The goal is a minimum direct gap of 2.381 eV for LiTa2AgO6 (R32), with a tolerance of 0.007 eV. We vary the biaxial strain in the (0001) plane and calculate each case with r2SCAN in VASP. Before these calculations, each structure had been relaxed with PBEsol. Not every setting can be computed. The runs are limited to -1.5, 0, +1.5 and +3 %.

The search begins at 0 %, and this run gives 2.286 eV. That is too low. One run does not show which way to go, so a second run follows at +1.5 %. It gives 2.329 eV. From the last two points, a straight line predicts the target at roughly +3.3 %. At +3 %, the nearest available setting, we get 2.376 eV. This meets the target of 2.381 eV within the tolerance. The search took three runs.